Adjustment of strain along [0001] under uniaxial stress to meet a volume per atom specification for Hf2CN (R-3m)

Question: at which strain along [0001] under uniaxial stress does the volume per atom of Hf2CN (R-3m) reach 11.586 Å³, within 0.009 Å³? Calculations with LDA in VASP are used to answer it. Runs are available only at 0, +1, +2 and +3 %.

A first calculation at +2 % returns 11.707 Å³. At this stage the value is too high. Given that stretching a crystal usually gives it more volume, +1 % is the setting to try. It returns 11.644 Å³. The next setting comes from a straight line through the last two runs, which hits the target at roughly +0.1 %. Nearest available is 0 %, with 11.582 Å³. The result meets the target (11.586 Å³) within tolerance. Search complete.